## Searching among films with (11-20) faces for a set value of ionisation energy

The goal is to find, among 10 films with (11-20) faces, a crystal with an ionisation energy of 5.89 eV. A deviation of 0.10 eV is accepted. The ionisation energy of each candidate is computed separately with HSE06@PBE in GPAW 26.7.0. The geometries used here come from an earlier relaxation with r2SCAN.

For each candidate, the band gap is already available from earlier calculations. These values are collected in the following table.

| candidate | crystal structure | film | band gap (eV) |
|---|---|---|---|
| MgCdSe2(11-20) | R3m | 6.5 Å | 2.842 |
| ZnBeCdSe3(11-20) | P3m1 | 7.9 Å | 2.850 |
| KInS2(11-20) | R-3m | 5.8 Å | 2.692 |
| NaBiF4(11-20) | R-3m | 4.0 Å | 6.018 |
| LuYO3(11-20) | P3m1 | 5.5 Å | 3.729 |
| KBiS2(11-20) | R-3m | 8.3 Å | 2.722 |
| MgBe2As2(11-20) | P-3m1 | 15.1 Å | 1.248 |
| CdSe(11-20) | wurtzite | 6.4 Å | 2.522 |
| Tl3AsSe3(11-20) | R3m | 4.9 Å | 2.402 |
| CdGeO3(11-20) | R-3c | 5.3 Å | 2.727 |

Earlier results for films with (11-20) faces show that those with a larger band gap mostly have a higher ionisation energy. This trend guides the choice of candidates.

Candidate one is MgBe2As2(11-20). Its calculated ionisation energy is 4.74 eV. The result falls short of the target. So we choose CdSe(11-20), whose band gap is larger at 2.522 eV. Its result is 6.41 eV. The target is estimated at a band gap of about 2.125 eV by a straight line through the last two points, and Tl3AsSe3(11-20), with 2.402 eV, is the closest remaining choice. It gives 4.90 eV. After three runs, the screening stops without a suitable crystal. The wanted band gap should lie between 2.402 eV and 2.522 eV, given the results and the rule that guided the search. No candidate left to try falls inside this window. The nearest value came from CdSe(11-20), with 6.41 eV.